Finding a target volume per atom among crystals of space group Cmmm

The question was which of 16 crystals of space group Cmmm had a volume per atom of 10.774 Å³, within 0.300 Å³. We calculated the volume per atom one candidate at a time, with PBE in Quantum ESPRESSO 7.5. The table below lists the known mean atomic mass of each candidate.

```
candidate   mean atomic mass (u)
TaBiN2Cl2                     81
BaSr2Zr3O9                    49
FeCoF4                        32
CoCu2Ag                       73
AgRe                         147
CrW2O9                        47
ZrTiO4                        34
NbAlO4                        31
Al3Ni                         35
Mn2Fe2N                       47
ScAlIn2N4                     45
Ti8BiO7                       44
ZrTiSi2                       49
AlIn                          71
ZnAg3                         97
ZrHf3N4                       85
```

Among crystals of space group Cmmm, a higher mean atomic mass had mostly gone with a larger volume per atom in earlier results. We used this to choose.

The first candidate was BaSr2Zr3O9. Its volume per atom came out as 14.730 Å³. The result was above the target. We chose NbAlO4, whose mean atomic mass was lower at 31 u. It gave 10.567 Å³. That was within the tolerance, so this crystal was the one sought. No more crystals were tried.